Calculations with PBE, performed in CP2K 2026.2, were used to establish at which biaxial strain in the (001) plane the density of KNbO3 (cubic perovskite) came to 4.46 g/cm³ within a tolerance of 0.01 g/cm³. Only the settings 0, +0.75, +1.5 and +2.25 % were accessible to the calculations.

The first run, at 0 %, gave 4.57 g/cm³.

The current value was too high, and because stretching a crystal usually lowers its density, the search turned to the side this implied. At +0.75 % the result was 4.51 g/cm³.

Drawing a straight line through the two most recent results gave an estimate of about +1.37 %. At +1.5 %, the nearest setting available, the value was 4.46 g/cm³.

As this was within the tolerance, the search stopped at that point.